Among 9 crystals that contain selenium, we seek a band gap of 0.39 eV, within 0.05 eV. Each trial is one PW91 calculation in Quantum ESPRESSO 7.5. The structures had been relaxed beforehand with a different method, PBE.

The candidates, with their known mean atomic mass:

```
candidate      structure  mean atomic mass (u)
Mg2Zn3SnSe3S3       P31m                 58.05
CdHg4Se5           I-4m2                130.96
Hg3TeSeS            P3m1                140.07
Al2CuAgSe2S2          P1                 55.93
Te5Se                 C2                119.50
AlAgSeS               Cc                 61.47
ZnPbTeSe            P3m1                119.79
Cd5Hg5Se8S2           Cm                113.04
CdPb4Se5           I-4m2                133.61
```

For crystals that contain selenium, earlier results show that those with a higher mean atomic mass mostly have a smaller band gap, so the choice follows mean atomic mass.

First, ZnPbTeSe. Its band gap comes out as 0.73 eV.

Since the value is too high, Hg3TeSeS follows, its mean atomic mass being higher at 140.07 u. It yields 0.00 eV.

By a straight line through the last two points, the target needs a mean atomic mass near 129.24 u. CdHg4Se5, with 130.96 u, is closest among the rest and yields 0.00 eV.

The results so far and the rule guiding the search place the mean atomic mass of the wanted crystal between 119.79 u and 130.96 u. No untried candidate lies in this range, so the search ends without a match. The closest result was that of ZnPbTeSe, at 0.73 eV.